### Searching crystals of two elements for a target longitudinal speed of sound

We want to find, among 10 crystals of two elements, one with a longitudinal speed of sound of 3.45 km/s, give or take 0.08 km/s. Candidates are calculated one after another with PET-OMAD-S in UPET 0.3.1.

The table below lists the mean nearest-neighbour distance for each candidate, taken from earlier calculations.

<table>
<tr><th>candidate</th><th>structure</th><th>mean nearest-neighbour distance (Å)</th></tr>
<tr><td>CuS2</td><td>Pa-3</td><td>2.1598</td></tr>
<tr><td>Si3Ge5</td><td>P-43m</td><td>2.4061</td></tr>
<tr><td>NbW3</td><td>P4/mmm</td><td>2.7551</td></tr>
<tr><td>SiO2</td><td>P4_12_12</td><td>1.6206</td></tr>
<tr><td>Ta4W5</td><td>P-3m1</td><td>2.7210</td></tr>
<tr><td>Ag3Au</td><td>Cu3Au type</td><td>2.8661</td></tr>
<tr><td>CuIr3</td><td>P-6m2</td><td>2.6500</td></tr>
<tr><td>Sr2Sn</td><td>Pnma</td><td>3.3375</td></tr>
<tr><td>HfH2</td><td>I4/mmm</td><td>2.0305</td></tr>
<tr><td>WMo</td><td>CsCl type</td><td>2.7206</td></tr>
</table>

For crystals of two elements, previous results suggest that the longitudinal speed of sound is usually lower when the mean nearest-neighbour distance is larger. This steers the search.

1. The search begins with NbW3, giving 4.83 km/s.
2. This is above the target, so we move to a crystal with a larger mean nearest-neighbour distance, namely Sr2Sn (3.3375 Å), which gives 3.16 km/s.
3. The value falls short of the target, which points to a smaller mean nearest-neighbour distance. The next candidate is Ag3Au, with 2.8661 Å, giving 3.71 km/s.

The search has ended without a match. Going by the results so far and the rule that guided the search, the crystal we are after should have a mean nearest-neighbour distance between 2.8661 Å and 3.3375 Å, but none of the untried candidates falls in that range. The nearest result was for Ag3Au, at 3.71 km/s.